How I found the share of Si replaced by Ge for a chosen lattice parameter b in PtSi (Pnma)

At what share of Si replaced by Ge does PtSi (Pnma) reach a lattice parameter b of 3.705 Å, within 0.006 Å? I worked it out with PBE calculations in VASP 6.6.1. Keep in mind that I can only compute at 0, 25, 50, 75 and 100 %.

I started at 0 % and got 3.628 Å. A run at one limit of the range gave a value that is too low. The search can only move inward from there. Next comes 50 %, with a result of 3.687 Å. A linear estimate from the last two runs gives roughly 65 %, so the next run was at 75 %, the closest I can do, with 3.703 Å. That falls inside the tolerance, and the search took three runs in total.